**A search over biaxial strain in the (0001) plane for a target in-plane stress in HfS2 (CdI2 type)**

This protocol describes a search for the biaxial strain in the (0001) plane at which the in-plane stress of HfS2 (CdI2 type) equals 1.7 GPa within 0.2 GPa. All runs use LDA in VASP. Keep in mind that calculations are possible at -1, -0.5, +0.5 and +1 % and at no other settings.

The first run, at +0.5 %, gives 0.9 GPa. Known from physics: more stretching needs more tensile stress. With the current value too low, the search moves to +1 % and obtains 1.7 GPa. This lies within the tolerance around the target of 1.7 GPa, so the search ends after two runs.